Among 10 selenium interstitials, the task is to find a crystal whose defect formation energy is 1.329 eV to within 0.060 eV. The defect formation energy is calculated with PET-MAD-S 1.6+D3(BJ), in UPET, candidate by candidate. The maximum shift of a host atom of each candidate, from earlier calculations, is listed below.

| candidate | crystal structure | defect | max. shift of a host atom (Å) |
|---|---|---|---|
| K2Se | antifluorite | Se interstitial, cell of 25 atoms | 0.4 |
| Zn4TeSe2S | P3m1 | Se interstitial, cell of 33 atoms | 1.1 |
| HfSnSe2S2 | P2/m | Se interstitial, cell of 25 atoms | 1.3 |
| BaCu2Se2 | I4/mmm | Se interstitial, cell of 26 atoms | 1.3 |
| Zn2TeSe | P3m1 | Se interstitial, cell of 37 atoms | 1.3 |
| Sn2SeS3 | Ima2 | Se interstitial, cell of 25 atoms | 1.3 |
| ScCu3Se3 | R-3 | Se interstitial, cell of 29 atoms | 1.3 |
| NaCuSe | Cmme | Se interstitial, +0.8% biaxial strain in the (110) plane, cell of 25 atoms | 0.9 |
| Al4SeS3 | P3m1 | Se interstitial, cell of 33 atoms | 0.9 |
| BiSeI | Pnma | Se interstitial, cell of 25 atoms | 0.7 |

Among selenium interstitials, a larger maximum shift of a host atom has mostly gone with a higher defect formation energy in earlier results. The choice follows this. Candidate one is the Se interstitial in HfSnSe2S2: 1.430 eV. The last result is too high, so a crystal with a smaller maximum shift of a host atom comes next: the Se interstitial in Zn4TeSe2S, at 1.1 Å. It gives 2.156 eV. Against the rule of thumb, the Se interstitial in Zn4TeSe2S lands further from the target. The maximum shift of a host atom alone does not decide the outcome, and the search goes on. As the value is above the target, the Se interstitial in BiSeI is chosen next for its smaller maximum shift of a host atom of 0.7 Å. It yields 1.350 eV. That matches the target of 1.329 eV within the tolerance, so this is the crystal looked for, found after three runs.